The aim was to find the strain along [100] under uniaxial stress for which the density of ZrHf3C4 (Cmmm) equals 11.175 g/cm³ to within 0.020 g/cm³. To this end, PET-MAD-S 1.6 calculations were run with UPET. Calculations can be performed only at the following settings: -1.5, 0, +1.5 and +3 %.

Initially, 0 % was used, and 11.063 g/cm³ was obtained. A value that is too low has been obtained up to this point. Since stretching a crystal usually lowers its density, the setting -1.5 % is selected next, and the result is 11.165 g/cm³. This lies within the tolerance, and the search is ended.